Finding the share of Se replaced by S that gives InSbSe (Pm) the wanted lattice parameter a

The question is simple to state: what share of Se replaced by S gives InSbSe (Pm) a lattice parameter a of 6.77 Å, to within 0.02 Å? Calculations with rev-vdW-DF2 in VASP provide the answer. I can only run the calculation at the following settings: 0, 25, 50, 75 and 100 %.

I begin at 50 %, which gives 6.68 Å.
The value so far is too low, but I do not yet know which way to go. A second run at 100 % gives 6.53 Å.
The linear estimate from the last two runs puts the target at about 20 %. The nearest setting I can use is 25 %, and there I get 6.76 Å.
That is close enough to the target of 6.77 Å, and I stop after three runs.